Biaxial strain in the (0001) plane needed for a given density in Hg5Se2S3 (R3m)

The density of Hg5Se2S3 (R3m) is to be brought to 7.87 g/cm³, within 0.01 g/cm³, by varying the biaxial strain in the (0001) plane. Each run is a PBEsol calculation in Quantum ESPRESSO. The accessible settings are limited to -1, 0, +1 and +2 %.

The search starts at 0 %, which gives 7.79 g/cm³. So far the value is too low, and stretching a crystal usually lowers its density. Hence the next run uses -1 %. Result: 7.87 g/cm³. This lies within the tolerance of the target, so no further run is needed. Total: two runs.